For MgF2 (rutile), we ask which pressure gives a density of 3.11 g/cm³, with a tolerance of 0.01 g/cm³, and answer it with PBE runs in SIESTA. Runs can be performed at 0, 2, 4 and 6 GPa, but not at any intermediate setting.

A first run at 0 GPa gives 2.96 g/cm³. The value we have is too low, and pressure raises the density. This places the next run at 2 GPa, which returns 3.03 g/cm³.

The last two runs suggest, on a straight line, a setting of about 4.3 GPa. We use 4 GPa and get 3.09 g/cm³. Not far enough yet. Continuing to 6 GPa gives 3.15 g/cm³. We close the search with 4 GPa as the best setting, at 3.09 g/cm³, though it is outside the tolerance. The target of 3.11 g/cm³ lies between the results for the neighbours 4 GPa and 6 GPa, and a straight line between them meets it at about 4.7 GPa.